We seek the strain along [111] under uniaxial stress that brings the band gap of BaTiO3 (cubic perovskite) to 2.96 eV. The tolerance is 0.02 eV. Calculations use G0W0@PBE in VASP 6.6.1. Before these calculations, all structures had been relaxed with PBEsol. Calculations are available only at -3.6, -2.4, -1.2 and 0 %.

We start at -1.2 %. This gives 3.08 eV.

Too high so far. With one run, the way is unclear. We test -3.6 %, which gives 2.92 eV.

The results at -3.6 % and -1.2 % lie on either side of the target. A run at -2.4 % gives 3.02 eV.

No setting meets the tolerance. The target of 2.96 eV lies between the results for -3.6 % and -2.4 %, two neighbouring settings. The closer one is -3.6 %, with 2.92 eV. A straight line between the two results reaches the target near -3.1 %.

The runs are summarized below in the order performed.

```
strain (%)	band gap (eV)
-1.2	3.08
-3.6	2.92
-2.4	3.02
```